# Finding the share of Mg replaced by Ti that gives MgB2 (P6/mmm) the lattice parameter a we want

At what share of Mg replaced by Ti does the lattice parameter a of MgB2 (P6/mmm) reach 3.031 Å, to within 0.002 Å? In this example we answer that question with PBEsol calculations in Quantum ESPRESSO. We are limited to a fixed set of settings here, namely 0, 25, 50, 75 and 100 %, so no other values can be chosen.

Our first calculation is at 25 %. The result is 3.055 Å. That is too high, and a single run cannot tell us which way to go, so we make a second run at 75 %. It gives 3.032 Å. That falls within the tolerance, and the search is complete.